Which of 11 crystals of four elements had an effective hole mass of 0.440 mₑ, to within 0.040 mₑ, was determined by calculating one candidate at a time with LDA in SIESTA. Earlier calculations had already given the minimum direct gap of every candidate. These values were as follows.

| candidate | minimum direct gap (eV) |
|---|---|
| Al3B2As3P2 (R3m) | 0.609 |
| MgCd3Se2S2 (Amm2) | 1.188 |
| AlGaSbAs (P3m1) | 0.353 |
| Zn2Al3InO8 (R-3m) | 3.189 |
| ScAlGa2Se6 (R3) | 0.861 |
| SrCaTi2O6 (Amm2) | 2.319 |
| MgZn3Cd3Se7 (R3m) | 0.876 |
| BaTaNO2 (P4mm) | 0.620 |
| GaAgSeS (Cc) | 0.682 |
| ZnCd3Te3Se (R3m) | 0.420 |
| HfTi2Pb3O9 (Cmmm) | 2.074 |

For crystals of four elements, earlier results showed that the effective hole mass was mostly larger where the minimum direct gap was larger. The search made use of this.

The search started with ZnCd3Te3Se, for which the result was 0.148 mₑ.

Since the value was below the target, the search moved to a larger minimum direct gap with MgZn3Cd3Se7, at 0.876 eV, which gave 0.238 mₑ.

From the last two results, a straight line gave a minimum direct gap of roughly 1.899 eV for the target. HfTi2Pb3O9, with 2.074 eV, was nearest among those left and gave 0.433 mₑ.

With this result, the crystal that had been sought was found after three runs.